At which biaxial strain in the (001) plane does the density of TiPtSi (Pnma) reach 10.318 g/cm³, within 0.030 g/cm³? We answer this with PET-MAD-S 1.6 calculations in UPET. Runs are possible only at -4.5, -3, -1.5 and 0 %.

The first run, at 0 %, gives 10.136 g/cm³.

So far the value is too low. We know that stretching a crystal usually lowers its density. The search therefore moves to -3 % and obtains 10.494 g/cm³.

A straight line through the last two runs reaches the target at about -1.5 %. The nearest available setting is -1.5 %. It gives 10.320 g/cm³.

The result meets the target of 10.318 g/cm³ within the tolerance. The search ends after three runs.